We run Quantum ESPRESSO 7.5 with PBE at several values of the biaxial strain in the (0001) plane until the strain normal to the plane of Zr2Nb6C3N5 (P3m1) lies within 0.20 % of 0.91 %. We restrict the calculations to the settings -3, -1.5, +1.5 and +3 %, since the setup admits no others.

At +3 %, the first calculation yields -2.33 %.

So far the value is too low. We know that a crystal that is stretched in a plane usually gets thinner across it. The next run therefore uses +1.5 % and returns -1.09 %.

Drawing a straight line through the last two results, we expect the target at about -0.9 %. The run at -1.5 %, the nearest setting, yields 0.84 %.

With this result inside the tolerance around the target of 0.91 %, the search concludes after three runs.